Target: electron affinity of SbAsTe2S (single layer) equal to 4.15 eV, tolerance 0.02 eV. Variable: biaxial strain in its plane. Method: PBE. Program: Quantum ESPRESSO 7.5. Runs are available only at the following settings: -1, 0, +1 and +2 %.

The first run is made at +1 % and gives 4.32 eV. This is above the target. One run does not show in which direction to move, so a second run is made at +2 %. It gives 4.47 eV.

Assuming a linear dependence between the last two runs gives -0.1 %. The closest setting available, 0 %, yields 4.15 eV. This meets the target within the tolerance, which concludes the search.